## Pressure required for a target density in Lu2Sc2Si3 (P-6m2)

To find the pressure giving Lu2Sc2Si3 (P-6m2) a density of 5.477 g/cm³ (tolerance 0.030 g/cm³), a series of PBEsol calculations was run in VASP 6.6.1. Runs are limited to 0, 2, 4, 6 and 8 GPa.

The search starts at 0 GPa, with a result of 5.085 g/cm³. So far the value is too low. It is known that pressure raises the density. The next setting is therefore 4 GPa, which gives 5.360 g/cm³. The linear estimate is 5.7 GPa. The next run is therefore at 6 GPa, and it gives 5.486 g/cm³. The deviation from the target is within the tolerance, which ends the search.